## Searching among crystals that contain zinc for a prescribed band gap

The question is which of 14 crystals that contain zinc has a band gap of 1.3 eV, to within 0.1 eV. The band gap is calculated for one candidate at a time with VASP 6.6.1 at the HSE06 level.

For each candidate the volume per atom has been computed before, and the results are set out here.

| candidate | volume per atom (Å³) |
|---|---|
| ZnAlSbTe (R3m) | 29.2 |
| Zn2P3C2N (Cc) | 21.1 |
| Zn2GaAgS4 (I-42m) | 20.8 |
| ZnSnN2 (R-3m) | 11.2 |
| Mg2ZnAs2 (P3m1) | 20.1 |
| ZnHgPbSe3 (P3m1) | 30.3 |
| Zn2SnO4 (Cmmm) | 11.8 |
| ZnIn2SnP4 (I-42m) | 24.2 |
| Zn3HgSe4 (P-4m2) | 24.6 |
| ZnSiP2 (I-42d) | 19.0 |
| Zn2InPN4 (I-4) | 11.6 |
| ZnIn2S4 (P-42m) | 24.3 |
| ZnS (P6_3mc) | 19.9 |
| ZnAlNO (Pmc2_1) | 11.1 |

In earlier results for crystals that contain zinc, the volumes per atom and band gaps have mostly moved in opposite directions, a larger volume per atom usually meaning a smaller band gap. The selection follows this pattern. Starting with ZnAlNO, one obtains a band gap of 3.4 eV. Being too high, the result points towards a larger volume per atom. The choice falls on ZnAlSbTe (29.2 Å³), which gives 2.0 eV. This is too high, so a crystal with a larger volume per atom is taken next: ZnHgPbSe3, whose volume per atom is 30.3 Å³. It gives 1.4 eV. The target of 1.3 eV is matched to within the tolerance, and the search among the crystals stops here.